The question addressed is which biaxial strain in the (0001) plane brings the volume per atom of GaInSe2 (R3m) to 25.55 Å³, within 0.04 Å³. Answers are obtained from LDA calculations carried out in CP2K 2026.2. Calculations are available only at the following settings: -2.4, -1.6, -0.8 and 0 %.

The search begins at 0 %, where the result is 25.78 Å³. So far the value is too high. It is known that stretching a crystal usually gives it more volume. The search therefore moves to -1.6 %, and the result is 25.27 Å³. According to a linear estimate based on the last two runs, the target should be met at about -0.72 %. At -0.8 %, the nearest setting that can be used, the result is 25.53 Å³. The target of 25.55 Å³ is thereby met within the tolerance, and the search stops here.